### TaWSe2S2 (P-6m2): volume per atom against biaxial strain in the (0001) plane

This run series determines the biaxial strain in the (0001) plane at which the volume per atom of TaWSe2S2 (P-6m2) reaches 19.42 Å³, within 0.08 Å³. Each run is an r2SCAN+D3(BJ) calculation in VASP. The available settings are limited to -1.5, 0, +1.5 and +3 %.

The starting setting is 0 %. The calculated value there is 19.94 Å³. The value so far is too high. Since stretching a crystal usually gives it more volume, the next setting is taken from the side this points to. That setting is -1.5 %. It gives 19.47 Å³. This meets the tolerance. The workflow ends the search.